Problem: find the share of Mg replaced by Cd for which the formation energy of Mg3ZnO4 (Pmmm) equals -1.47 eV/atom within a tolerance of 0.07 eV/atom. Calculations use r2SCAN in the unnamed code. Consider only 0, 33.3, 66.7 and 100 %, since runs at any other setting are not possible here.

A first calculation at 100 % gives -1.28 eV/atom. At the outermost setting the value is too high. The remaining candidates all lie on one side, and the next is 33.3 %. This run gives -2.11 eV/atom. The target lies between the results at 33.3 % and 100 %. The next run is therefore at 66.7 %, between them. It gives -1.62 eV/atom. Result. Between 66.7 % and 100 % there is no further setting, and the target -1.47 eV/atom lies between their results. Neither is within the tolerance. The best available choice is 66.7 %, which gives -1.62 eV/atom. Interpolating linearly, the target corresponds to about 81 %.

The complete sequence of runs is summarized below.

```
share replaced (%)  formation energy (eV/atom)
100                                      -1.28
33.3                                     -2.11
66.7                                     -1.62
```